Which of 12 crystals that contain gallium has a minimum direct gap of 3.46 eV, within 0.10 eV? The minimum direct gap is calculated for one candidate at a time. The calculations use revPBE+D3(BJ) in Quantum ESPRESSO 7.5. The crystal structures were relaxed beforehand with PBEsol.

For each candidate, the mean atomic mass is known in advance. It is shown below.

```
candidate   structure  mean atomic mass (u)
GaSb         wurtzite                    96
GaInO3            R-3                    47
Ga5SbAs4        I-4m2                    77
Ga5SbP4         I-4m2                    59
Zn2Al3GaO8         Cm                    29
Al2GaAsP2        P3m1                    43
AlGaInAs3        P3m1                    73
Al2GaInP4         R3m                    45
AlGa2As3        I-4m2                    65
GaAlN2           P3m1                    31
GaAl3N4          P3m1                    26
Al2Ga3BN6          Cm                    30
```

Earlier results for crystals that contain gallium show a trend. Those with a higher mean atomic mass mostly have a smaller minimum direct gap. This guides the choice.

The first candidate is Al2GaInP4. Its minimum direct gap comes out at 1.34 eV.

The result is below the target. A crystal with a lower mean atomic mass is needed. GaAl3N4 has a mean atomic mass of 26 u, and it gives 3.42 eV.

The value lies within the tolerance. The crystal we wanted has been found.